The question here is at which strain along [110] under uniaxial stress the band gap of Ba2SnO4 (I4/mmm) reaches 4.17 eV, within 0.01 eV. Calculations with TASK in VASP 6.6.1 are used to answer it. The crystal structures had been relaxed with r2SCAN before these calculations were run. Calculations can be run only at the following settings: -1, 0, +1 and +2 %.

The search begins at +1 %. The result is 4.20 eV. This is too high, and one run alone does not show which way to go, so a second run is made at −1 %. It gives 4.27 eV. Drawing a straight line through the last two results gives about +1.9 % for the target. The closest setting that can be run is +2 %. It gives 4.17 eV. This meets the tolerance, and no further runs are needed.

The following table gives each run in turn, in the same order as the calculations were done.

```json
[
  {"strain (%)": 1, "band gap (eV)": 4.20},
  {"strain (%)": -1, "band gap (eV)": 4.27},
  {"strain (%)": 2, "band gap (eV)": 4.17}
]
```